# Selecting from crystals that contain tantalum by formation energy

Target: a formation energy of -3.401 eV/atom ± 0.040 eV/atom, sought among 10 crystals that contain tantalum. Each candidate is a separate PBE calculation in VASP 6.6.1.

The table below gives the known mean atomic mass for every candidate.

| candidate | mean atomic mass (u) |
|---|---|
| TaNb4P5 (R-3m) | 70.74 |
| LaTaFe4Si4 (C2/m) | 65.56 |
| TaNbSb2 (C2) | 129.34 |
| TaCo4W (P-3m1) | 100.09 |
| Ta3N5 (Cmcm) | 76.61 |
| Ta3NbSe10 (P4mm) | 101.82 |
| Y3TaO7 (Cmmm) | 50.88 |
| TaRe (P4/nmm) | 183.58 |
| Ta5VC2N4 (Cm) | 86.31 |
| TaRu2 (cubic Laves) | 127.70 |

For crystals that contain tantalum, earlier results link a higher mean atomic mass to a higher formation energy in most cases, so candidates were chosen with this in mind.

Starting with Ta5VC2N4, the calculated formation energy is -0.875 eV/atom.

The value is above the target, so Y3TaO7 is chosen for its lower mean atomic mass of 50.88 u. Its result is -3.393 eV/atom.

This crystal meets the target within the tolerance, and the search finished after two runs.